**Crystal selection by ionisation energy among films that contain arsenic**

The question is which of 11 films that contain arsenic has an ionisation energy equal to 4.981 eV to within 0.030 eV. Candidates are calculated one after another with PBE, using VASP.

For each candidate, the band gap from earlier calculations is as follows.

```
candidate,crystal structure,film,band gap (eV)
Ga5As4P(11-20),R3m,8.1 Å,1.11
Al5As2P3(100),Imm2,4.0 Å,2.17
Al5As4P(11-20),R3m,4.0 Å,1.99
Al5Ga5Sb4As6(11-20),–,"10 Å, Sb at the surface",0.40
Al2GaAs2P(100),Imm2,8.0 Å,1.23
Al6Ga4As5P5(100),–,"8 Å, P at the surface",1.26
AlGa3Sb2As2(11-20),P3m1,8.4 Å,1.05
Ga3AsPN(11-20),P3m1,7.5 Å,0.97
Ga5AsP4(100),Imm2,7.9 Å,1.26
Ga3InAs4(010),Cm,10.4 Å,0.92
Al3In2SbAs4(11-20),R3m,6.4 Å,0.42
```

In earlier results for films that contain arsenic, crystals with a larger band gap mostly also had a higher ionisation energy, and this is used to direct the search.

1. Starting with Ga5As4P(11-20), the calculation yields an ionisation energy of 5.035 eV.
2. Since the value exceeds the target, the search moves to a smaller band gap. AlGa3Sb2As2(11-20), at 1.05 eV, gives 4.968 eV.

This crystal is the one sought, and the search ends.